Finding the biaxial strain in the (11-20) plane that gives Ga6InAs7 (R3m) a chosen density

For Ga6InAs7 (R3m), the question is at which biaxial strain in the (11-20) plane the density reaches 5.464 g/cm³, within 0.010 g/cm³. Calculations with PBEsol in VASP answer it one run at a time. Only the following settings can be computed: -1.6, -0.8, 0, +0.8 and +1.6 %.

The first run, at 0 %, gives 5.348 g/cm³. The value so far is too low. Since stretching a crystal usually lowers its density, the next setting to try is -1.6 %, on the side this points to. It gives 5.468 g/cm³. The target of 5.464 g/cm³ has now been reached closely enough, and the search finishes after two runs. If we interpolate between the runs, the setting for exactly 5.464 g/cm³ comes out at about -1.547 %.